# A worked example: setting the strain normal to the plane of SrMgSe2 (R-3m) through the biaxial strain in the (0001) plane

The task is to find the biaxial strain in the (0001) plane at which SrMgSe2 (R-3m) has a strain normal to the plane of 0.5 %, allowing a deviation of 0.1 %. To do so, we perform calculations with PBE in GPAW. In the present case, a calculation can be run at -1.5, -0.75, +0.75 and +1.5 % only.

The first run, at −1.5 %, gives 1.0 %.

The value so far is too high. We know that a crystal that is stretched in a plane usually gets thinner across it, so the next setting to try is −0.75 %. It gives 0.5 %.

Since this value is close enough to the target of 0.5 %, the search is complete. It took two runs.